## Finding a crystal with a set minimum direct gap among sheets that contain antimony

We searched 11 sheets that contain antimony for a minimum direct gap of 0.474 eV within 0.030 eV, running PBE+D3(BJ) in the unnamed plane-wave code on one candidate at a time. Earlier calculations had given the mean nearest-neighbour distance for every candidate, as listed below.

```
candidate	form	mean nearest-neighbour distance (Å)
Sb4Te3Se3	3 layers	2.88
BiSbSe3	turned 180°, Se over Bi	2.86
ScSbTeSe2	single layer	2.80
Sb4Te3S3	single layer	2.75
Sb4Se3S3	single layer	2.73
BiSb5Te9	2 layers	3.03
Sb4Te4SeS	single layer	2.83
BiSb3Te3Se3	2 layers	2.93
Bi2Sb2Te5S	3 layers	2.94
Sb2Te3	2 layers	3.03
ScSbTe3	2 layers	2.91
```

The choice was guided by earlier results for sheets that contain antimony: a larger mean nearest-neighbour distance mostly went with a smaller minimum direct gap. The search began with Sb4Te4SeS, at 0.951 eV. To bring the value down, we picked BiSb5Te9, with a larger mean nearest-neighbour distance of 3.03 Å, and obtained 0.451 eV. That matched the target of 0.474 eV, so the search stopped after two runs.